We look for the biaxial strain in its plane at which W2Te3Se (single layer) has a mean nearest-neighbour distance of 2.6674 Å. A deviation of up to 0.0010 Å is accepted. Each run is a PBEsol calculation with GPAW 26.7.0. Only the settings -0.75, 0, +0.75 and +1.5 % are available for runs.

The first run, at 0 %, gives 2.6737 Å.

The last result is too high. The relevant physics is that stretching a crystal usually moves its atoms apart. −0.75 % lies on the side this suggests. Its result is 2.6672 Å. This matches 2.6674 Å within the tolerance. No further runs are needed.